**Which of the crystals that contain aluminium has the wanted effective electron mass?**

Out of 13 crystals that contain aluminium, which one has an effective electron mass of 0.349 mₑ (within 0.020 mₑ)? To find out, we calculated the effective electron mass for the candidates one after the other, using revPBE in GPAW.

For each candidate, the band gap is known from previous calculations:

```
candidate,structure,band gap (eV)
ScAlGaN3,Imm2,1.71
Al3GaSbAs3,R3m,0.61
GaAlP2,P3m1,1.52
YAlGaN3,Imm2,1.29
LaLuAl2O6,R32,4.86
Al2GaB3P3N3,P31m,0.94
AlInO3,R-3c,1.97
LuAl2GaO6,R3,3.50
HfAl2PbO6,P4/mmm,2.21
AlP,zinc blende,1.72
BaHfAl2O6,P4/mmm,2.07
BaAlSiH,P3m1,0.74
Al3GaSb3As,R3m,0.34
```

Among crystals that contain aluminium, earlier results show that a larger effective electron mass is mostly found where the band gap is larger. This guided our choice. First we calculated LaLuAl2O6: 1.985 mₑ. The value is above the target, so we picked Al3GaSbAs3, which has a smaller band gap (0.61 eV). Its result is 0.075 mₑ. The linear estimate from the last two results is a band gap of about 1.22 eV. We chose YAlGaN3, the nearest of those left at 1.29 eV, and got 0.167 mₑ. Drawing a straight line through the two latest results, we expect the target near a band gap of 2.64 eV. The closest remaining candidate is HfAl2PbO6 at 2.21 eV, which gives 0.509 mₑ. A linear estimate based on the last two results gives a band gap of about 1.78 eV. Of the remaining crystals, AlP is closest at 1.72 eV, and its result is 0.336 mₑ. This matches 0.349 mₑ within the tolerance, so the search is over.